The task is to find the biaxial strain in the (001) plane at which Al2GaInSb2As2 (Pm) has a strain normal to the plane of -0.951 %, within 0.100 %. Calculations with r2SCAN in VASP provide the answer. For this task, you pick your runs from -2.4, -1.2, +1.2 and +2.4 % and from nothing else.

A first calculation at -2.4 % gives 1.280 %.

So far the result is too high. We know that a crystal that is stretched in a plane usually gets thinner across it. This tells us which side to search, and the next run uses +1.2 %, which gives -0.614 %.

Drawing a straight line through the last two results puts the target near +1.8 %. The run at +2.4 %, the nearest setting, gives -1.198 %.

No setting reaches the target of -0.951 %. The neighbouring settings +1.2 % and +2.4 % give results on either side of it, but neither lies within the tolerance. The closer one is +2.4 %, with -1.198 %. A straight line between the two results crosses the target at about +1.9 %.